Searching crystals that contain germanium for a chosen Fermi velocity

This page tracks a search among 13 crystals that contain germanium. The goal is a Fermi velocity of 7.232 ×10⁵ m/s, give or take 0.100 ×10⁵ m/s. Candidates are calculated one by one with revPBE in GPAW 26.7.0. Before these calculations, all structures had been relaxed with PBE. We list the mean atomic mass of each candidate, which is already known.

```
candidate,mean atomic mass (u)
NiGe (zinc blende),65.66
GeC (WC type),42.32
TaGaGeC (R3m),83.83
GePbC2 (R3m),75.96
WSiGe (I4mm),94.85
Si2GeC (R3m),35.20
SnGeSiC (Pmm2),57.86
AlCoRuGe (P4mm),64.90
GeC (rock salt),42.32
GeSnPb2 (P3m1),151.44
Mo2GeSn (P3m1),95.81
VGaGeC (R3m),51.33
HfGeN2 (P4/mmm),69.78
```

Earlier results for crystals that contain germanium show a trend. Those with a higher mean atomic mass mostly have a lower Fermi velocity. We use this to guide the choice.

Candidate 1 is TaGaGeC. It gives 6.840 ×10⁵ m/s. Below target. The next choice is GePbC2, with a lower mean atomic mass of 75.96 u. Its result is 6.330 ×10⁵ m/s. Against expectation, GePbC2 lands further from the target. Other factors besides the mean atomic mass play a role. Since the value is too low, we look for a lower mean atomic mass. SnGeSiC has 57.86 u. It gives 7.214 ×10⁵ m/s. The result is close enough to the target. So this crystal is the one we wanted.